This search goes through 11 crystals of space group P4/mmm that contain oxygen to find one with a shear modulus of 104 GPa, within 2 GPa. The shear modulus is calculated with MACE-MPA-0 in MACE, one candidate at a time.

From earlier calculations we already know the volume per atom of each candidate. The table lists them.

| candidate | volume per atom (Å³) |
|---|---|
| LaScAl2O6 | 10.37 |
| Ba2NbSbO6 | 15.54 |
| Ba2VSbO6 | 14.05 |
| CaSnSO2 | 17.09 |
| NaPbO2 | 14.14 |
| LiLaSn2O6 | 13.48 |
| CaIrSO2 | 15.26 |
| KRu2BiO6 | 12.63 |
| ScAlIn2O6 | 12.01 |
| WSnO4 | 10.76 |
| Ba2TaSbO6 | 15.63 |

Since earlier results for crystals of space group P4/mmm that contain oxygen show that a larger volume per atom mostly comes with a lower shear modulus, the volume per atom gives us a hint about where to look.

The first candidate is LiLaSn2O6, and its shear modulus comes out as 72 GPa. This is too low, so a crystal with a smaller volume per atom is taken next: LaScAl2O6, with 10.37 Å³. It gives 104 GPa. This crystal matches the target, which ends the search after two runs.